Finding the biaxial strain in the (001) plane that gives Zn4SiGeSn2N8 (P1) a chosen density

For Zn4SiGeSn2N8 (P1), which biaxial strain in the (001) plane gives a density of 5.95 g/cm³, within 0.01 g/cm³? We answer this with calculations in SevenNet 0.13.0, using SevenNet-0. The choice of settings is limited to -3, -2, -1 and 0 %, and no further values can be calculated.

The search starts at 0 %. The result there is 5.88 g/cm³. So far the result is too low. Given that stretching a crystal usually lowers its density, the setting on the side indicated is -2 %, and it yields 6.01 g/cm³. A straight line through the last two runs reaches the target at about -1.1 %. The nearest available setting is -1 %, which gives 5.95 g/cm³. This is within the tolerance of the target, and the search is complete.

The following table summarises each run in turn, in the order in which the calculations were done.

```
strain (%)	density (g/cm³)
0	5.88
-2	6.01
-1	5.95
```